Finding the strain along [100] under uniaxial stress at which Ta3CN2 (Pmm2) reaches the wanted volume per atom

The question is at which strain along [100] under uniaxial stress the volume per atom of Ta3CN2 (Pmm2) reaches 11.424 Å³, within 0.008 Å³. I answer it with PET-OMAD-S calculations in UPET 0.3.1. Keep in mind that the setup allows -2.4, -1.6, -0.8 and 0 % and nothing else.

The first result, at 0 %, is 11.479 Å³. So far the value comes out too high. I choose −0.8 % next because stretching a crystal usually gives it more volume, and it gives 11.428 Å³. This meets the target 11.424 Å³ within the tolerance, so no further runs are needed.